The question was which of 13 crystals of space group P-3m1 had an effective hole mass of 1.24 mₑ, within 0.04 mₑ. It was answered by r2SCAN calculations in GPAW, one candidate after another. For each candidate, the band gap from earlier calculations is given here.

```
candidate   band gap (eV)
LaScAl2O6            4.00
Zr2As2S              0.73
CaBe2P2              1.03
CsKI2                4.40
SnPb2Te2Se           0.52
CsNaI2               4.16
BaSrCd4As4           0.63
TiSiO4               3.76
ZrHf2O6              4.09
Mg2ZnO3              3.92
CsAu3Se2             2.27
CsAu3Te2             2.36
Ca2AsF               0.35
```

For crystals of space group P-3m1, earlier results indicated that the effective hole mass is mostly larger where the band gap is larger. This was used to pick candidates.

1. The search started from BaSrCd4As4, which gave 0.13 mₑ.
2. To raise the value, a larger band gap was needed. CsKI2, with a band gap of 4.40 eV, came next and gave 1.22 mₑ.

The value was within the tolerance, so this crystal was taken as the result of the search.